The pressure is sought at which the mean nearest-neighbour distance of Si3Ge4Pb2C (R3m) reaches 2.3041 Å, within 0.0020 Å. This is answered by calculations with PBEsol in SIESTA 5.4.2. Calculations can be carried out at 0, 1.5, 3 and 4.5 GPa, and at no other settings.

The first run is made at 3 GPa. It gives 2.3149 Å. 4.5 GPa is chosen next. The reason is that the current value is too high and pressure usually brings the atoms closer together. The run at 4.5 GPa gives 2.3034 Å. The tolerance is met, so no further runs are needed. For exactly 2.3041 Å, about 4.41 GPa would be needed. This is found by interpolation between the runs.